At which pressure does the volume per atom of Hf2WMoN4 (C2/m) come to 10.54 Å³, within 0.01 Å³? This is determined by calculations with PBEsol in Quantum ESPRESSO. Runs can only be made at the following settings: 0, 1.5, 3 and 4.5 GPa.

The first run, at 0 GPa, gives 10.69 Å³. Status: the value is too high. It is known that pressure lowers the volume per atom. Setting 3 GPa lies on the side this indicates, and its result is 10.59 Å³. A straight line through the last two runs reaches the target at about 4.5 GPa. The nearest available setting, 4.5 GPa, gives 10.54 Å³. The search ends here, since the result is close enough to the target. Total: three runs.